Here we search 10 crystals that contain aluminium for one with an elastic constant C33 of 76.25 GPa, with a tolerance of 6.00 GPa. Each step is a PET-OMAD-S calculation in UPET for a single candidate. The following table collects the volume per atom of each candidate from earlier calculations.

```
candidate           volume per atom (Å³)
CaAl2GaAs (P3m1)                    21.3
Al4SbAsN2 (P-42m)                   16.5
Al2GaP2N (I-4m2)                    16.3
Al4AsP3 (R3m)                       21.0
Al4C3 (R-3m)                        11.5
Al2InSb2As (P3m1)                   28.7
LiAlS2 (I-42d)                      19.5
ScAl2In2N5 (I-4m2)                  13.1
LaAlGe (I4_1md)                     22.9
AlGaIn2Sb4 (P-42m)                  31.6
```

For crystals that contain aluminium, earlier results suggest that a larger volume per atom usually goes with a lower elastic constant C33. This helps us decide which candidate to try.

Our first calculation is for Al4SbAsN2, with a result of 146.85 GPa. The result is above the target. Following the rule of thumb, we move to a larger volume per atom and choose CaAl2GaAs (21.3 Å³), which gives 74.58 GPa. This is within the tolerance of the target, so this crystal is the one we were looking for.